**Screening crystals of space group P2/m that contain sulfur for a specified lattice parameter a**

The aim here is to identify, among 14 crystals of space group P2/m that contain sulfur, a crystal whose lattice parameter a equals 7.20 Å within 0.07 Å. Candidates are calculated one after another with LDA in CP2K.

For each candidate, the mean atomic mass is already available and is listed below.

| candidate | mean atomic mass (u) |
|---|---|
| Ge3SeS2 | 60.2 |
| SiSeS | 46.4 |
| Sn3SeS2 | 83.2 |
| TiSnS4 | 49.1 |
| Zr2TiSnS8 | 50.5 |
| Zn3SeS2 | 56.5 |
| Cd3SeS2 | 80.1 |
| GeSnS4 | 53.3 |
| In4Se3S3 | 79.2 |
| Bi4Te4SeS | 145.7 |
| VSnS4 | 49.6 |
| BiSbTeSeS | 113.9 |
| Sb2TeSeS | 96.4 |
| Sb4Te4SeS | 110.8 |

Among crystals of space group P2/m that contain sulfur, a higher mean atomic mass has in earlier results mostly gone together with a larger lattice parameter a. The search draws on this tendency.

The first candidate is Zr2TiSnS8, for which the lattice parameter a comes out as 6.19 Å. To raise the result, the search moves to a higher mean atomic mass, selecting Sb2TeSeS (96.4 u). The value obtained is 7.02 Å. A straight line through the last two results places the target at a mean atomic mass of about 106.4 u. Of the remaining candidates, Sb4Te4SeS comes closest, with 110.8 u, and gives 7.20 Å. This crystal thus satisfies the criterion, and the search ends here.